At which share of Se replaced by Bi does the distance to the site's neighbours of PtSnSe2S2 (sheet) come to 2.8377 Å, within 0.0010 Å? We answer this with calculations using MACE-MPA-0 in MACE. Only the settings 0, 8.33, 12.5 and 25 % were available for the calculations.

At 12.5 %, the first calculation gives 2.8354 Å.

The value is below the target. With only one run we cannot tell which direction helps, so we try 25 % as well, which gives 2.8382 Å.

Since the result now agrees with the target within the tolerance, no further runs are needed.

To hit 2.8377 Å exactly, interpolation between the runs suggests about 22.77 %.